Using r2SCAN in VASP, I searched for the biaxial strain in the (0001) plane at which the calculated strain normal to the plane of Si5Ge2Sn (P3m1) equals 0.53 % to within 0.07 %. Calculations can be carried out only at the following settings: -1.6, -0.8, +0.8 and +1.6 %.

My first run used -1.6 % and gave a value of 0.67 %. The value obtained so far was too high. Since a crystal that is stretched in a plane usually gets thinner across it, I chose +0.8 % as the next setting, which gave -0.29 %. Since the results at -1.6 % and +0.8 % bracket the target, I chose -0.8 %, which lies between them. It gave 0.31 %. No available setting reached the target. The neighbouring settings -1.6 % and -0.8 % gave results on either side of 0.53 %, but neither fell within the tolerance. The closer of the two was -1.6 %, with 0.67 %, and a linear interpolation between them places the target at about -1.29 %.